Which of these 10 crystals of space group I-4m2 has a band gap of 1.5 eV, within 0.1 eV? Each candidate is calculated in turn, with AM05 in SIESTA 5.4.2.

Each candidate has a known mean nearest-neighbour distance from earlier work. The values are these:

```
candidate  mean nearest-neighbour distance (Å)
NbAlO4                                   1.937
Ag2PdGeO4                                2.039
W4CS                                     2.189
NaLu2AgO4                                2.241
CuAg2Sn                                  2.847
Al2B3Sb5                                 2.393
Hf2Ti2CN                                 2.149
MgZn2O3                                  1.980
Mg4PNCl2                                 2.356
AlGa2N3                                  1.926
```

In crystals of space group I-4m2, the band gap is mostly smaller where the mean nearest-neighbour distance is larger. Earlier results show this, and we use it to choose.

For NbAlO4, the first candidate, the calculation gives 1.7 eV. Since the result is too high, the next candidate has a larger mean nearest-neighbour distance. This is MgZn2O3, with 1.980 Å. Its result: 1.6 eV. This is the crystal that was sought.